### Finding the thickness of a film with (11-20) faces that gives ZrTaCN (R3m) a set density of states near the Fermi level

We sought the thickness of a film with (11-20) faces at which the density of states near the Fermi level of ZrTaCN (R3m) reached 0.49 states/eV per atom to within 0.01 states/eV per atom, using PBE calculations in Quantum ESPRESSO 7.5. Only the settings 4.8, 6.4, 8 and 9.6 Å were accessible to the calculations.

The first run, at 6.4 Å, gave 0.43 states/eV per atom. The value was below the target, and the direction was not yet known, so we tried 9.6 Å next. This gave 0.30 states/eV per atom. The last step went the wrong way, so the next run was at 4.8 Å, on the other side. It gave 0.48 states/eV per atom. This was within the tolerance, and the search ended after three runs.